The question is which of 10 crystals that contain yttrium reaches a volume per atom of 17.508 Å³ within 0.500 Å³. Each candidate gets its own PBE calculation in VASP 6.6.1. I already have the mean atomic mass for all candidates, as follows.

```
candidate             mean atomic mass (u)
La5YO9 (P3m1)                           62
YZnTlC2 (P-4m2)                         77
YMg2B6 (Cmmm)                           22
YTi2Co3Si3 (Amm2)                       50
YAlNi (P-62m)                           58
Y4MgZnSe8 (F-43m)                       77
LaYFe2O6 (P4/mmm)                       44
YAl2In2N5 (Cm)                          44
YNiBi (half-Heusler)                   119
LaYO3 (P-3m1)                           55
```

Among crystals that contain yttrium, a higher mean atomic mass has mostly gone with a larger volume per atom in earlier results, so I let that guide which candidate to try.

My first calculation is for YMg2B6. The result is 10.516 Å³. Too low, so I move to a higher mean atomic mass and pick YAlNi (58 u). The result is 18.271 Å³. The last two results define a straight line that reaches the target at a mean atomic mass of about 54 u. Of the candidates not yet calculated, LaYO3 (55 u) is closest, and its result is 15.167 Å³. This entry ends the search. Judging by the computed values and the rule I followed, the target crystal would need a mean atomic mass from 55 u to 58 u. I could not find an untried candidate within those bounds. Of all results, YAlNi's 18.271 Å³ was the closest.